**Finding the pressure that gives KHF2 (I4/mcm) the wanted volume per atom**

The task is to find out at which pressure the volume per atom of KHF2 (I4/mcm) equals 10.19 Å³, within 0.20 Å³, using calculations with PBEsol in SIESTA 5.4.2. One practical point before we go on: calculations can be done only at 0, 4, 8 and 16 GPa.

For a start, we try 8 GPa, which gives 11.18 Å³.

Our result is too high, so we need to move the setting. We know that pressure lowers the volume per atom. That points us to 16 GPa, which gives 10.17 Å³.

This falls within the tolerance, so the search is finished.